Tuning the mean nearest-neighbour distance of Na2TeO3 (Pma2) by thickness of a film with (100) faces

Goal: a mean nearest-neighbour distance of 2.0289 Å (within 0.0006 Å) for Na2TeO3 (Pma2), reached by changing the thickness of a film with (100) faces. Calculations were done with r2SCAN in VASP. The possible settings were 5.3, 10.6, 15.9 and 21.2 Å, and runs were restricted to these.

Starting at 21.2 Å, we obtained 2.0274 Å.

After the first run at the end of the range gave too low a value, the only settings left were on one side of it. We ran 10.6 Å next. The result was 2.0373 Å.

With the target between the runs at 10.6 Å and 21.2 Å, we chose 15.9 Å from the range between them. The result was 2.0290 Å.

That result met the target of 2.0289 Å, and no further runs were made.